### Volume per atom of ZrHfTi2Si8 (Amm2) as a function of biaxial strain in the (001) plane

Target: a volume per atom of 15.218 Å³ (within 0.040 Å³) for ZrHfTi2Si8 (Amm2). The biaxial strain in the (001) plane is varied and each setting is calculated with PBEsol in the unnamed plane-wave code. Calculations are available only at -2, -1, 0, +1 and +2 %.

A first calculation at 0 % yields 15.011 Å³.

The value so far is too low. Since stretching a crystal usually gives it more volume, the next run uses +1 %, which gives 15.201 Å³.

This is within the tolerance of the target, and the search ends after two runs.